### Strain along [0001] under uniaxial stress and the volume per atom of AlGa6Sb7 (R3m)

For AlGa6Sb7 (R3m), we look for the strain along [0001] under uniaxial stress at which the volume per atom equals 30.54 Å³ within a tolerance of 0.02 Å³. The answer is found by running PET-OMat-S calculations in UPET 0.3.1 at several settings. Runs can be carried out at 0, +0.8, +1.6 and +2.4 % and at no other settings.

Starting at 0 %, the value obtained is 30.05 Å³.
The result up to here was too low. Given that stretching a crystal usually gives it more volume, the appropriate next setting was +0.8 %, and it gave 30.20 Å³.
From a straight line through the previous two points, the target should lie at about +2.61 %. The run at +2.4 %, the closest setting available, returns 30.53 Å³.
With this the search was complete, since the result is within the tolerance.